## The band gap of YScInN3 (C2/m) as a function of pressure

The aim is to find the pressure that brings the band gap of YScInN3 (C2/m) to 1.470 eV, to within 0.005 eV. Calculations use r2SCAN in VASP. Only the settings 0, 4, 8, 12 and 16 GPa are available for runs.

Starting at 0 GPa, the calculation yields 1.546 eV.
Because the first run already sat at one end of the range and came out too high, the search can only move to one side. With 4 GPa, the result is 1.526 eV.
A straight line through the last two runs reaches the target at about 15.2 GPa. The nearest available setting is 16 GPa, which gives 1.457 eV.
The linear estimate from the last two runs is about 13.7 GPa. At 12 GPa, the nearest setting available, the result is 1.481 eV.
Among the available settings, none meets 1.470 eV within the tolerance. The two neighbours 12 GPa and 16 GPa enclose it, with 12 GPa closest at 1.481 eV. Linear interpolation between their results gives about 13.8 GPa.